The question is what biaxial strain in the (0001) plane brings the band gap of SiC (R3m) to 1.879 eV, give or take 0.010 eV. It is settled by vdW-DF calculations in SIESTA. Relaxation of the structures was done first, with PBEsol. No setting other than 0, +1, +2 and +3 % can be run.

The search begins at 0 %, which gives 2.020 eV. Since the first run sat at the edge of the available settings and its value was too high, the remaining settings all lie on one side. Of these, +1 % is tried next and gives 1.958 eV. A straight line through the last two runs reaches the target at about +2.3 %. The nearest available setting, +2 %, gives 1.880 eV. That meets the target of 1.879 eV within the tolerance, so no further runs are needed.